**A chosen effective electron mass sought among crystals of space group I4/mmm**

For 8 crystals of space group I4/mmm, the aim was to find one with an effective electron mass of 0.462 mₑ, within 0.010 mₑ. The effective electron mass was obtained one candidate at a time, with HSE06 in VASP.

From earlier calculations, the following values of band gap are available for the candidates:

<table>
<tr><th>candidate</th><th>band gap (eV)</th></tr>
<tr><td>Bi2SeO2</td><td>1.145</td></tr>
<tr><td>Ca2SiO4</td><td>6.146</td></tr>
<tr><td>BaO2</td><td>3.797</td></tr>
<tr><td>Ba2HfSe2S2</td><td>1.417</td></tr>
<tr><td>Ca2HfO4</td><td>5.113</td></tr>
<tr><td>Ca2SnO4</td><td>4.603</td></tr>
<tr><td>Ca2PbO4</td><td>2.840</td></tr>
<tr><td>Ca2GeO4</td><td>5.104</td></tr>
</table>

Earlier results for crystals of space group I4/mmm show that those with a larger band gap mostly have a larger effective electron mass, and this was used to guide the choice of candidates.

A value of 0.597 mₑ was obtained for Ca2SiO4, the first candidate.

Too high a result was obtained, and the next candidate, Ca2SnO4, was picked for its smaller band gap of 4.603 eV. Its result is 0.364 mₑ.

From a straight line through the last two results, a band gap of about 5.252 eV would be needed. Ca2HfO4, with 5.113 eV, is the closest of those left and gave 0.462 mₑ.

This lies within the tolerance, and the search was stopped after three runs, with this crystal as the result.